# The Fermi velocity of Rh (hcp) as a function of pressure

At what pressure would the Fermi velocity of Rh (hcp) reach 3.903 ×10⁵ m/s, within 0.006 ×10⁵ m/s? Calculations with r2SCAN in VASP were used to find out. Only a fixed set of settings was available for the simulations: 0, 1.5, 3, 4.5 and 6 GPa.

The first run, at 6 GPa, gave 4.011 ×10⁵ m/s.

The first run had used the setting at one end of the range, and its value came out too high. That left only settings on one side, so the next run used 4.5 GPa, which gave 3.981 ×10⁵ m/s.

Drawing a straight line through the two latest results suggested about 0.6 GPa. The nearest setting, 0 GPa, gave 3.888 ×10⁵ m/s.

With the target somewhere between 0 GPa and 4.5 GPa, a run at 3 GPa followed. The result was 3.951 ×10⁵ m/s.

Since 0 GPa and 3 GPa bracketed the target, 1.5 GPa was tried next and gave 3.920 ×10⁵ m/s.

Although 3.903 ×10⁵ m/s fell between the values for 0 GPa and 1.5 GPa, neither was within the tolerance, and no setting lay between them. 0 GPa was the closer, giving 3.888 ×10⁵ m/s. A straight-line estimate between the pair placed the target at about 0.7 GPa.